Among 12 crystals of space group R-3m, I searched for the one whose shear modulus is 150.2 GPa, with a tolerance of 5.0 GPa. I calculated the shear modulus for each candidate in turn using PET-MAD-S 1.6 in UPET 0.3.1.

The following table shows the mean nearest-neighbour distance of the candidates, as known from earlier calculations.

| candidate | mean nearest-neighbour distance (Å) |
|---|---|
| Zr5HfN8 | 2.1209 |
| NbMo3 | 2.7616 |
| Ti4NbN5 | 2.1233 |
| K4HgAs2 | 2.9915 |
| Hf2Mo3C5 | 2.2055 |
| Cd5TeS4 | 2.7460 |
| Y4GaN5 | 2.3723 |
| AlPd3Pb2 | 2.7494 |
| TiTaSi2 | 2.5377 |
| ZnGeN2 | 2.0767 |
| Ti3Nb2N5 | 2.1449 |
| Cs2Rb2PCl | 3.4417 |

For crystals of space group R-3m, earlier results suggest that the shear modulus is mostly lower when the mean nearest-neighbour distance is larger. I used this rule to pick candidates. I began the search with Cs2Rb2PCl and obtained 5.8 GPa. The value was too low. I therefore picked Hf2Mo3C5, with a smaller mean nearest-neighbour distance of 2.2055 Å, and got 147.3 GPa. I took this crystal as the answer, having made two runs.